Using SIESTA 5.4.2 with WC, we look for the biaxial strain in the (10-10) plane at which the density of Li4ZnIn2Co (R3m) comes to 5.28 g/cm³, to within 0.01 g/cm³. At settings other than -1.6, -0.8, 0, +0.8 and +1.6 %, no runs can be done.

Starting at 0 % yields 5.17 g/cm³. It is known that stretching a crystal usually lowers its density. With the current value too low, that points to -0.8 %, and the run there gives 5.22 g/cm³. Drawing a straight line through the last two points puts the target near -1.76 %, so -1.6 % comes next and gives 5.28 g/cm³. The target of 5.28 g/cm³ is met within the tolerance, and the search is complete after three runs.